Which of 12 films that contain aluminium has an electron affinity of 3.77 eV, within 0.07 eV? To find out, the electron affinity is calculated with LAK in VASP for one candidate at a time. The geometries entering these calculations come from an earlier relaxation with PBE.

The table below lists the band gap of each candidate, as known from earlier calculations.

| candidate | crystal structure | film | band gap (eV) |
|---|---|---|---|
| Al3Ga3Bi2SbAs3(010) | Cm | 12.8 Å | 0.9 |
| Al2Ga2InAs5(010) | Cm | 8.2 Å | 1.6 |
| GaAlP2(11-20) | P3m1 | 3.9 Å | 2.6 |
| Al3Ga2As5(11-20) | R3m | 8.1 Å | 1.6 |
| AlSb(110) | zinc blende | 4.4 Å | 1.7 |
| AlB3N4(11-20) | P3m1 | 6.8 Å | 2.6 |
| AlInP2(11-20) | R3m | 8.1 Å | 2.1 |
| Al2O3(0001) | R-3c | 8.7 Å | 5.4 |
| AlInAsP(11-20) | R3m | 8.2 Å | 1.8 |
| Al2SbAs(11-20) | R3m | 12.7 Å | 1.2 |
| Al4SbAsP2(010) | Cm | 10.1 Å | 1.2 |
| LiAlO2(001) | P4_12_12 | 9.4 Å | 4.4 |

Among films that contain aluminium, a larger band gap mostly goes with a smaller electron affinity, as earlier results show. This tells us which candidates to try first. Our first calculation is for Al2O3(0001), and the result is 1.60 eV. Too low. Following the rule of thumb, we move to a smaller band gap and calculate Al2Ga2InAs5(010) (1.6 eV), which gives 3.83 eV. This value lies within the tolerance of the target, so this crystal is the one we were looking for.